# How the biaxial strain in the (0001) plane sets the volume per atom of MgAl2Se2S2 (R-3m)

Calculations with LDA, run in CP2K 2026.2, are used to find the biaxial strain in the (0001) plane that brings the volume per atom of MgAl2Se2S2 (R-3m) to 21.33 Å³, allowing 0.04 Å³ either way. Only certain settings are open to the calculations here, namely -2.4, -1.6, -0.8 and 0 %.

Starting at 0 %, we obtain 21.84 Å³. Because stretching a crystal usually gives it more volume, a value that is too high points towards -1.6 %. Running that setting yields 21.33 Å³. That is within the tolerance, so the search stops here.